Target: a volume per atom of 10.8 Å³, within 0.3 Å³. Candidates: 10 crystals of space group Cmmm. Method: PBEsol in Quantum ESPRESSO 7.5, one candidate per run. The table lists the known mean atomic mass of each candidate.

| candidate | mean atomic mass (u) |
|---|---|
| Sr2Cl2O | 52.43 |
| Si4CN3 | 20.80 |
| ScNbO4 | 33.64 |
| Mn3Zn4Ni | 60.63 |
| Si3GeO8 | 23.74 |
| FeCo | 57.39 |
| Al6CuPt3Rh2 | 84.71 |
| Zr3Cu2Rh | 83.95 |
| Mn4Zn5Ni | 60.53 |
| Sr2OF2 | 45.85 |

In earlier results for crystals of space group Cmmm, those with a higher mean atomic mass mostly have a larger volume per atom. The choice of candidate follows this trend.

For Mn4Zn5Ni, the first candidate, the volume per atom comes out as 12.4 Å³.

This is too high, so the next candidate has a lower mean atomic mass: FeCo, at 57.39 u. It gives 10.9 Å³.

That matches the target of 10.8 Å³, so this is the crystal sought. The search ends after two runs.